This section finds, by PBE calculations in CP2K, the strain along [0001] under uniaxial stress at which the volume per atom of Ca2Sc2As2C (P-6m2) comes within 0.020 Å³ of 23.623 Å³. Calculations are available only at 0, +1.2, +2.4 and +3.6 %.

Run 1: 0 %, result 23.502 Å³.

It is known that stretching a crystal usually gives it more volume. As the value so far is too low, the search continued with +2.4 %. The result was 23.780 Å³.

A straight line through the last two results puts the target near +1.0 %. At +1.2 %, the nearest setting available, the value is 23.623 Å³.

This satisfies the tolerance for the target value 23.623 Å³, and the search ends after three runs.

Complete list of runs, in order of execution:

\begin{tabular}{lr}
\hline
strain (\%) & volume per atom (Å³) \\
\hline
0 & 23.502 \\
2.4 & 23.780 \\
1.2 & 23.623 \\
\hline
\end{tabular}